# Which of the crystals of three elements has the formation energy we want?

The search here runs through 10 crystals of three elements, looking for a formation energy of -0.4937 eV/atom within 0.1000 eV/atom. Each candidate is calculated in turn with PBEsol, using VASP 6.6.1.

Each candidate comes with a known mean atomic mass, shown in the following table.

| candidate | mean atomic mass (u) |
|---|---|
| NiSn8Sb (C222) | 113.01 |
| Nb2Al3C4 (P6_3/mmc) | 34.98 |
| TaAlRu (Amm2) | 103.00 |
| ZnSiN2 (R3m) | 30.37 |
| LaSc3O6 (P3m1) | 36.98 |
| HfCuF6 (P-1) | 44.50 |
| BaHfN2 (R3m) | 85.96 |
| BiSbSe3 (R3m) | 113.53 |
| MoPbO3 (cubic perovskite) | 70.23 |
| Cu5Au3Sn8 (P-3m1) | 116.14 |

Guided by earlier results for crystals of three elements, the search relies on the finding that those with a higher mean atomic mass mostly show a higher formation energy.

1. Starting with MoPbO3, the calculation gives -1.6555 eV/atom.
2. Since the value is below the target, TaAlRu follows, its mean atomic mass of 103.00 u being higher. It returns -0.3302 eV/atom.
3. Since the value is above the target, BaHfN2 follows, its mean atomic mass of 85.96 u being lower. It returns -1.0720 eV/atom.

After three runs, the search ends without a match. Judging by the results so far and the rule that steered the search, the crystal being sought should have a mean atomic mass between 85.96 u and 103.00 u, yet none of the untried candidates falls in that range. The nearest result came from TaAlRu, at -0.3302 eV/atom.